# Search among crystals that contain silicon for a given minimum direct gap

Sought: a crystal, out of 10 crystals that contain silicon, whose minimum direct gap is within 0.20 eV of 1.58 eV. Method: HSE06@PBE. Program: GPAW 26.7.0. One candidate per run. The calculations used structures previously relaxed with PBE.

For all candidates the mean atomic mass is available in advance, as listed below.

| candidate | structure | mean atomic mass (u) |
|---|---|---|
| GeSiO3 | Amm2 | 29.74 |
| SiSnC2 | I-42d | 42.70 |
| Si2Ge | C2/c | 42.93 |
| SiGe3 | P6_3mc | 61.49 |
| Mg4SiSnO8 | P2/m | 26.57 |
| SiGe4SnN8 | C2/m | 39.24 |
| SrCaSi | Pnma | 51.93 |
| SiC2N4 | Cc | 15.45 |
| ZnSiO3 | R32 | 28.29 |
| Hf2SiPbO8 | P2 | 60.02 |

In earlier results for crystals that contain silicon, mean atomic mass and minimum direct gap mostly move in opposite directions, with a higher mean atomic mass corresponding to a smaller minimum direct gap. Candidates are chosen accordingly.

Starting with SiGe4SnN8 gives 2.39 eV.

Above target, so the next choice is SrCaSi, with a higher mean atomic mass of 51.93 u. It yields 0.89 eV.

A straight line through the last two results puts the target at a mean atomic mass of about 46.09 u. Of the remaining candidates, Si2Ge comes nearest (42.93 u). It gives 1.04 eV.

The value is below the target. The next candidate, SiSnC2, has a lower mean atomic mass (42.70 u) and gives 2.09 eV.

Search ended without a match. From the results obtained and the search rule, the wanted crystal should have a mean atomic mass between 42.70 u and 42.93 u. No untried candidate falls in this interval. Closest result: SiSnC2, with 2.09 eV.